# Adjustment of share of Na replaced by K toward a set lattice parameter a for NaF (rock salt)

The lattice parameter a of NaF (rock salt) was to be brought to 5.184 Å, within 0.030 Å, by choosing the share of Na replaced by K. Each run used PBEsol in Quantum ESPRESSO. Runs were possible only at 0, 25, 50, 75 and 100 %.

The first run, at 25 %, gave 4.874 Å.
The value was below the target. With a single run the direction was unknown, so a second run followed at 50 %, giving 5.045 Å.
A linear estimate from the last two runs put the target near 70 %. The run at 75 %, the closest setting available, gave 5.179 Å.
This was close enough to 5.184 Å to end the search. In total it took three runs.

Below is the full sequence of runs, given in the order they were performed.

| share replaced (%) | a (Å) |
|---|---|
| 25 | 4.874 |
| 50 | 5.045 |
| 75 | 5.179 |